Here the question is at what biaxial strain in the (001) plane the volume per atom of MnFe2Ni9 (P4/mmm) comes to 11.488 Å³ within 0.010 Å³, and it is answered by MEAM calculations run in LAMMPS. Runs are restricted to 0, +0.75, +1.5 and +2.25 %.

A value of 11.251 Å³ is obtained in the first run, at 0 %.

So far the result is too low, and stretching a crystal usually gives it more volume. The search therefore moves to +1.5 %, where the value is 11.412 Å³.

Next, +2.25 % is chosen as the available setting nearest to +2.21 %, where a straight line through the last two results meets the target. It gives 11.491 Å³.

With this value inside the tolerance, the search is complete.